# Searching among crystals of three elements for a target entropy at 298 K

To find the crystal among 16 crystals of three elements whose entropy at 298 K is 44 J/(K·mol of atoms), within 1 J/(K·mol of atoms), the candidates were calculated one by one with UPET at the PET-OMAD-S level.

The following table summarises the mean nearest-neighbour distance of each candidate as known from earlier calculations.

| candidate | structure | mean nearest-neighbour distance (Å) |
|---|---|---|
| HfSn3O8 | Immm | 2.068 |
| LiInGe | half-Heusler | 2.724 |
| AlInO3 | P6_3/mmc | 1.942 |
| TaCu2Ir | P4/mmm | 2.629 |
| In3AsP2 | P3m1 | 2.560 |
| NbRhIr2 | P4/mmm | 2.737 |
| KCuTe | P6_3/mmc | 2.886 |
| CsCaF3 | cubic perovskite | 2.431 |
| KAuF4 | I4/mcm | 2.060 |
| LiGaSe2 | I-42d | 2.440 |
| K2AgP | Cmcm | 2.872 |
| AgSbTe2 | R-3m | 2.968 |
| Al5BN6 | P31m | 1.762 |
| Li9BiSb2 | Immm | 2.817 |
| GaInN2 | R3m | 1.995 |
| AlBN2 | P-4m2 | 1.693 |

Since earlier results for crystals of three elements show that a larger mean nearest-neighbour distance generally comes with a higher entropy at 298 K, this was used as a guide in the search.

The first candidate is KAuF4, whose entropy at 298 K comes out as 33 J/(K·mol of atoms).

Since the result is too low, I chose a crystal with a larger mean nearest-neighbour distance next, namely CsCaF3 (2.431 Å), and it gives 34 J/(K·mol of atoms).

As this is too low, a crystal with a larger mean nearest-neighbour distance was needed, so NbRhIr2 (mean nearest-neighbour distance of 2.737 Å) came next and gave 33 J/(K·mol of atoms).

The value for NbRhIr2 moved away from the target instead of toward it, so the mean nearest-neighbour distance is not the whole story, and further candidates were tried. Because the last result is too low, AgSbTe2 was taken next, as its mean nearest-neighbour distance of 2.968 Å is larger, and the calculation gives 49 J/(K·mol of atoms).

Drawing a straight line through the last two results, the target would be reached at a mean nearest-neighbour distance of about 2.896 Å, so the nearest remaining candidate, KCuTe (2.886 Å), was calculated next and gives 44 J/(K·mol of atoms).

This value is sufficiently close to the target, so this crystal is the one the search was aiming for.